One of 9 crystals that contain oxygen with a bulk modulus of 82.76 GPa, within a tolerance of 6.00 GPa, is sought. The candidates are calculated in turn with r2SCAN+D3(BJ), using the unnamed code.

From earlier calculations, the volume per atom is known for each of the candidates. The table below gives these values.

| candidate | structure | volume per atom (Å³) |
|---|---|---|
| LuBiS2O | P4/nmm | 20.71 |
| NiO2 | P6_3mc | 9.75 |
| SrZnSO | Cmcm | 17.28 |
| Sr3LiTaO6 | R-3c | 13.94 |
| HfGeO4 | Cmmm | 10.89 |
| Y2O3 | Ia-3 | 14.82 |
| TiCd2SiO6 | Fm-3m | 10.05 |
| TiO2 | I4_1/amd | 11.31 |
| WMoO4 | Cm | 11.31 |

The choice is guided by a trend seen in earlier results for crystals that contain oxygen: among them, a larger volume per atom mostly goes with a lower bulk modulus.

The search begins with TiO2, and its bulk modulus is found to be 200.78 GPa. The value is too high. The next candidate is therefore SrZnSO, whose volume per atom is larger, at 17.28 Å³, and for which 76.78 GPa is obtained. With this, the crystal that was sought has been found.